**Minimum direct gap of Sr2HfPbO6 (Fm-3m) as a function of pressure**

At what pressure does the minimum direct gap of Sr2HfPbO6 (Fm-3m) reach 2.79 eV, within 0.02 eV? Calculations with optB88-vdW in SIESTA 5.4.2 are used to answer this. All calculations start from structures relaxed with r2SCAN. Calculations are available only at 0, 1.5, 3 and 4.5 GPa.

The search begins at 3 GPa, with a result of 2.75 eV.

This is too low, and one run does not show in which direction to go, so a second run is made at 0 GPa. It gives 2.53 eV.

The change took the value away from the target, so 4.5 GPa is tried next, with 2.85 eV.

None of the available settings gives a result within the tolerance. The target 2.79 eV lies between the results of the neighbours 3 GPa and 4.5 GPa. The closer one is 3 GPa, at 2.75 eV. A linear estimate places the target at about 3.6 GPa.

The following table collects every run described above, ordered as they were carried out.

```
pressure (GPa)  minimum direct gap (eV)
3                                  2.75
0                                  2.53
4.5                                2.85
```